Among 10 crystals that contain gold, one with a longitudinal speed of sound within 0.1 km/s of 4.0 km/s is sought. Calculations are performed with PET-OMat-S in UPET 0.3.1 for a single candidate at a time. Values of the volume per atom from earlier calculations are listed below for all candidates.

```
candidate            volume per atom (Å³)
GaCoAgAu (P4mm)                     15.25
CuAgAu2Sn2 (Cmcm)                   19.90
CsRb3Au7Sn2 (R3m)                   32.13
CuAuPdSn (Pmm2)                     16.79
AlNi6Au (P4/mmm)                    11.90
ErScGaAu (F-43m)                    21.26
NiAuSn8 (C222)                      24.98
In2NiAgAu (P3m1)                    19.58
Cu4AuPd3 (Pmm2)                     13.99
In6NiCu2Ag3Au3 (R3)                 19.98
```

Since earlier results for crystals that contain gold show a lower longitudinal speed of sound mostly where the volume per atom is larger, the candidates are chosen with this in view.

The search begins with Cu4AuPd3, which gives 4.3 km/s. As the result exceeds the target, the next candidate should have a larger volume per atom. CuAuPdSn, at 16.79 Å³, is chosen and yields 3.4 km/s. The last two results, joined by a straight line, point to a volume per atom of about 14.92 Å³. Calculation for the nearest remaining candidate, GaCoAgAu with 15.25 Å³, returns 3.6 km/s. The screening stops here without a result. Taken together, the computed values and the selection rule indicate a volume per atom between 13.99 Å³ and 15.25 Å³ for the wanted crystal, and none of the candidates still untried lies in that range. The value closest to the target of 4.0 km/s was 4.3 km/s, obtained for Cu4AuPd3.